### Finding the pressure that gives K4CdAs2 (R-3m) a chosen minimum direct gap

At which pressure does the minimum direct gap of K4CdAs2 (R-3m) reach 1.45 eV within 0.03 eV? Determined by calculations with r2SCAN in VASP 6.6.1. The available settings are limited to 0, 2, 4 and 6 GPa.

The first run, at 0 GPa, gives 1.06 eV. The first run used the extreme setting, and its value was too low, so only settings on one side remain. Next is 4 GPa, giving 1.43 eV. The search is complete after two runs, as this result lies within tolerance.